The task is to find, among 9 crystals that contain aluminium, one whose maximum atomic spin moment equals 0.67 μB within 0.08 μB. Each candidate is calculated in turn with GPAW at the WC level. Earlier calculations have given the volume per atom for every candidate. These values are collected below.

\begin{tabular}{lr}
\hline
candidate & volume per atom (Å³) \\
\hline
AlCo (R-3m) & 12.053 \\
MnAlCo2 (Heusler) & 11.251 \\
TiAl5 (R32) & 16.057 \\
TiAlFe2 (Heusler) & 12.061 \\
CrAlFe2 (Heusler) & 11.100 \\
Mn3AlC (Pm-3m) & 10.743 \\
AlFe3 (Fm-3m) & 11.497 \\
Mn2AlCo4Ge (P4/mmm) & 11.342 \\
AlFe2Mo (Heusler) & 12.217 \\
\hline
\end{tabular}

For crystals that contain aluminium, a smaller maximum atomic spin moment has mostly been found together with a larger volume per atom in earlier results, and candidates are chosen on this basis. The first crystal calculated is TiAlFe2, with a maximum atomic spin moment of 0.57 μB. As the value lies below the target, AlCo is selected, having a smaller volume per atom of 12.053 Å³. It gives 0.62 μB. This crystal is accordingly taken as the one that was looked for, and no further crystals are examined.